In this exercise, the strain along [010] under uniaxial stress is varied until the mean nearest-neighbour distance of Ru3Sb4 (C2/m) lies within 0.0004 Å of 2.6370 Å. The mean nearest-neighbour distance is calculated with PBEsol in VASP. For this exercise, the available settings are limited to 0, +0.75, +1.5 and +2.25 %.

The search begins at +0.75 %, which gives 2.6336 Å.

So far the result is too low, and it is known that stretching a crystal usually moves its atoms apart. The search therefore continues with +1.5 % and obtains 2.6369 Å. Since this is within the tolerance, no further runs are needed. In total the search took two runs.